Finding the biaxial strain in the (100) plane that gives Hf3TiO8 (P2/m) a chosen mean nearest-neighbour distance

The question here is at which biaxial strain in the (100) plane the mean nearest-neighbour distance of Hf3TiO8 (P2/m) reaches 2.0512 Å, to within 0.0005 Å. We answer it with MACE-MPA-0 calculations in MACE 0.3.16. Only the settings -0.5, 0, +0.5 and +1 % are available for runs.

The first run, at 0 %, gives 2.0450 Å.

As stretching a crystal usually moves its atoms apart, and the result so far is too low, +1 % is tried next. It yields 2.0511 Å.

With 2.0511 Å at +1 %, the target of 2.0512 Å is met, after two runs in total.